Here 9 crystals that contain vanadium are searched for a formation energy of −0.9330 eV/atom, within 0.0400 eV/atom, with one candidate at a time calculated by PBEsol in the unnamed plane-wave code.

Listed below is the volume per atom of each candidate, taken from earlier calculations.

| candidate | structure | volume per atom (Å³) |
|---|---|---|
| VSiGe | I4mm | 13.4 |
| ZrVC2 | P4/mmm | 10.8 |
| HfVO4 | Pc | 10.4 |
| V2Zn3Al3 | C222 | 14.1 |
| V3Mo | P4/mmm | 13.5 |
| TaV2CN2 | P3m1 | 9.4 |
| Zr2VMo2N5 | R3m | 10.4 |
| ErVC2 | R-3m | 11.1 |
| TaNb3V2C6 | C2/m | 10.3 |

The choice is guided by earlier results for crystals that contain vanadium: in these, a larger volume per atom mostly comes with a higher formation energy. The search starts with ErVC2, which gives −0.2705 eV/atom. With the result above the target, TaV2CN2 is chosen for its smaller volume per atom of 9.4 Å³. It gives −0.9265 eV/atom. The crystal thus meets the target within the tolerance, and the search ended.